We look for the biaxial strain in the (001) plane that brings the in-plane stress of Ga2O3 (C2/m) to 4.35 GPa, within 0.80 GPa, using PBEsol calculations in Quantum ESPRESSO. Only the settings -2.4, -1.2, +1.2 and +2.4 % are available for runs.

The search starts at +2.4 %, which gives 7.77 GPa.

The result so far is too high. As more stretching needs more tensile stress, the search moves to +1.2 %, which yields 3.92 GPa. At +1.2 % the value is 3.92 GPa, which meets the target of 4.35 GPa. The search took two runs.